## Finding the biaxial strain in the plane normal to [111] that gives InP (zinc blende) a target pressure

Task: find the biaxial strain in the plane normal to [111] at which the pressure of InP (zinc blende) reaches 2.61 GPa, within 0.20 GPa. Each run calculates the pressure with PBEsol in the unnamed code. Each run must use one of the following settings: -2.5, -2.08, -1.67, -1.25, -0.83, -0.42, +0.42, +0.83 and +1.25 %.

A first run at −1.67 % yields 1.63 GPa. It is known that stretching a crystal lowers the pressure in it. As the value so far is too low, −2.08 % is chosen next and yields 2.04 GPa. From a straight line through the last two results, the target lies near −2.65 %. At −2.5 %, the closest available setting, the result is 2.48 GPa. That is close enough to 2.61 GPa, and no further runs are made.